The band gap of crystals of three elements: a screening for a target value

The search covers 10 crystals of three elements. The target is a band gap of 3.3 eV with a tolerance of 0.2 eV, and each candidate is calculated singly with evGW0@r2SCAN in VASP. The geometries used here come from an earlier relaxation with PBEsol.

The table below lists the candidates together with their mean atomic mass, which is already known.

| candidate | structure | mean atomic mass (u) |
|---|---|---|
| InBN2 | P3m1 | 38.4 |
| AlBN2 | P3m1 | 16.5 |
| SiC2N4 | Pn-3m | 15.4 |
| Al2AsP | Pmn2_1 | 40.0 |
| GaTlSe2 | I4/mcm | 108.0 |
| CsNa2Sb | Heusler | 75.2 |
| Li4GeO4 | Cmcm | 18.3 |
| GaBN2 | P3m1 | 27.1 |
| LiAlO2 | R-3m | 16.5 |
| Mg2GeO4 | spinel | 26.5 |

For crystals of three elements, the band gap has mostly decreased as the mean atomic mass increased in earlier results. The choice of the next candidate follows this pattern.

For the first candidate, InBN2, the band gap is 1.9 eV.

Too low a value calls for a lower mean atomic mass. The candidate Mg2GeO4, with 26.5 u, is calculated next and gives 6.4 eV.

Since the result is too high, a candidate with a higher mean atomic mass is chosen. GaBN2 has a mean atomic mass of 27.1 u and gives 5.2 eV.

The search ends without a match. The results so far and the rule that guided the search put the mean atomic mass of the wanted crystal between 27.1 u and 38.4 u. None of the untried candidates falls in that range. The closest result was that of InBN2, at 1.9 eV.